Among 9 crystals that contain gallium, the task is to identify a crystal whose minimum direct gap equals 3.89 eV within 0.10 eV. Each candidate in turn is calculated with CAM-B3LYP in VASP 6.6.1. Before these calculations, the structures were relaxed with a different method, r2SCAN.

For all candidates the mean atomic mass is available in advance, as shown below.

| candidate | mean atomic mass (u) |
|---|---|
| Ga3Sb2As (Imm2) | 87.94 |
| AlGaPN (Pmc2_1) | 35.42 |
| LuGaIn2O6 (P-6m2) | 57.03 |
| Ga3AlAs4 (P-43m) | 66.98 |
| AlGa3Sb4 (P-43m) | 90.40 |
| AlGaIn2O6 (P-6m2) | 42.23 |
| GaP (zinc blende) | 50.35 |
| Ga3SbAsP (Cm) | 72.80 |
| AlGa3P4 (P-43m) | 45.01 |

The choice was guided by a trend seen in earlier results for crystals that contain gallium, namely that a higher mean atomic mass mostly comes with a smaller minimum direct gap.

The first candidate is GaP, and its minimum direct gap comes out as 5.49 eV.

As this is above the target, the next candidate is Ga3SbAsP, whose mean atomic mass of 72.80 u is higher. Its calculation yields 3.57 eV.

A linear estimate from the two most recent results places the target near a mean atomic mass of 69.06 u. Among the crystals left, Ga3AlAs4, with 66.98 u, is closest and yields 3.92 eV.

With this result the search is complete: this crystal is the one that was looked for, and it took three runs to find it.